Al2Co4Si3Ge (Cm): reaching a target volume per atom by varying the pressure

At which pressure does the volume per atom of Al2Co4Si3Ge (Cm) reach 11.70 Å³, within 0.04 Å³? We answer this with calculations using r2SCAN in VASP. Settings in between cannot be run. The allowed settings are 0, 5, 10 and 15 GPa.

At 0 GPa, the first run gives 12.30 Å³. The result so far is too high. We know that pressure lowers the volume per atom. So the next run uses 10 GPa. It gives 11.72 Å³. The target of 11.70 Å³ is met at 10 GPa, with 11.72 Å³. In total we made two runs.